Finding a chosen lattice parameter a in one of the crystals with the zinc-blende structure that contain selenium

Candidates: 9 crystals with the zinc-blende structure that contain selenium. Wanted: a lattice parameter a of 5.2729 Å, tolerance 0.0400 Å. The lattice parameter a is computed candidate by candidate with r2SCAN in VASP.

The mean atomic mass is already known for every candidate:

| candidate | mean atomic mass (u) |
|---|---|
| NiSe | 68.83 |
| ZnSe | 72.18 |
| HgSe | 139.78 |
| YSe | 83.94 |
| BeSe | 43.99 |
| AgSe | 93.42 |
| PdSe | 92.70 |
| CdSe | 95.69 |
| PbSe | 143.09 |

Known trend for crystals with the zinc-blende structure that contain selenium: mean atomic mass and lattice parameter a mostly rise together. The choice of candidates follows this. CdSe is calculated first. It gives 6.1386 Å. That is too high. Next comes a crystal with a lower mean atomic mass: BeSe, at 43.99 u. It gives 5.1672 Å. The value is too low, so the search moves to a higher mean atomic mass. NiSe has 68.83 u, and its result is 5.2835 Å. This is the crystal that was looked for. The search ends here.